The aim is to identify which of 10 crystals of space group R-3m has an elastic constant C11 of 180.06 GPa, to within 10.00 GPa. The elastic constant C11 is calculated with MACE-MPA-0 in MACE 0.3.16, one candidate at a time. Earlier calculations provide the mean nearest-neighbour distance for every candidate. These values are collected below.

```
candidate  mean nearest-neighbour distance (Å)
In2Au3Pd3                                2.787
IrMo                                     2.761
FeAu4                                    2.793
CsRbI2                                   3.773
ZnPb3Se4                                 2.968
BaAu4P2                                  2.729
Hf5Si4N                                  2.554
CoNiCu2                                  2.502
Hf3Ge3N8                                 1.990
Ti3Cd2O8                                 2.002
```

In selecting candidates, use is made of the observation, based on earlier results for crystals of space group R-3m, that a larger mean nearest-neighbour distance is mostly associated with a lower elastic constant C11. The calculation for Hf3Ge3N8, taken first, gives 391.25 GPa. Since the result exceeds the target, the next candidate is chosen with a larger mean nearest-neighbour distance. This is IrMo, with a mean nearest-neighbour distance of 2.761 Å, and its calculation yields 484.92 GPa. This departs from the rule of thumb: the result for IrMo lies further from the target, so factors other than the mean nearest-neighbour distance must also play a part. To lower the result, a candidate with a larger mean nearest-neighbour distance is selected, namely CsRbI2 (3.773 Å). It yields 17.06 GPa. To raise the result, a candidate with a smaller mean nearest-neighbour distance is selected, namely ZnPb3Se4 (2.968 Å). It yields 44.12 GPa. The result is below the target, which points to a crystal with a smaller mean nearest-neighbour distance. For In2Au3Pd3, with a mean nearest-neighbour distance of 2.787 Å, the value obtained is 172.31 GPa. The result matches the target of 180.06 GPa within the tolerance, so this crystal is identified as the one sought.